## Screening crystals that contain aluminium by minimum direct gap

The aim is to find, among 12 crystals that contain aluminium, a crystal whose minimum direct gap comes to 2.8 eV within 0.1 eV. The minimum direct gap of one candidate at a time is calculated with r2SCAN in VASP 6.6.1. The calculations start from crystal structures that had previously been relaxed with PBEsol. For every candidate, the mean atomic mass is known in advance and is listed in the following table.

```
candidate,structure,mean atomic mass (u)
Al5As3P2,Imm2,42.2
YScAl2N4,P2/m,30.5
ScAl7N8,Cm,21.6
AlGaIn2S6,P-6m2,51.9
Al2Ga4P3N3,Cm,39.0
AlGaIn3N5,Cm,51.1
Al2GaInO6,P-3m1,33.5
Y6AlInN8,P-42m,49.2
AlInAs2,R3m,72.9
AlGaInAs3,P3m1,72.7
Zn2AlInO5,P6_3/mmc,39.2
YAl2GaN4,Pmmm,33.6
```

Since earlier results for crystals that contain aluminium show that those with a higher mean atomic mass mostly have a smaller minimum direct gap, the mean atomic mass served as a guide in choosing the next candidate. Calculating Zn2AlInO5 first yields a minimum direct gap of 2.2 eV. The value falls short, so Al2GaInO6 is calculated next, as its mean atomic mass of 33.5 u is lower. This gives 3.5 eV. The last two results, joined by a straight line, point to a mean atomic mass of about 36.6 u. Since Al2Ga4P3N3 comes nearest among those left, with 39.0 u, it is calculated next and gives 0.3 eV. According to a linear estimate based on the last two results, a mean atomic mass of about 34.7 u should meet the target. Of the remaining candidates, YAl2GaN4 lies closest at 33.6 u, and the calculation returns 2.7 eV. This crystal is therefore the one the search was looking for, found after four runs.